## A target lattice parameter b for P2Se3 (C2/m) and the share of Se replaced by S that yields it

At which share of Se replaced by S does the lattice parameter b of P2Se3 (C2/m) reach 3.42 Å, within 0.01 Å? We answer this with calculations using PBE+D3(BJ) in the unnamed code. Settings in between cannot be run. The allowed settings are 0, 16.7, 66.7, 83.3 and 100 %.

The first run is at 66.7 %. It gives 3.44 Å. The value is too high. To find the direction, we try 0 %. This gives 3.58 Å. By a straight line through the last two points, the target lies at about 76 %. We run at 83.3 %, the nearest setting. This gives 3.42 Å. The result agrees with 3.42 Å within the tolerance. The search ends after three runs.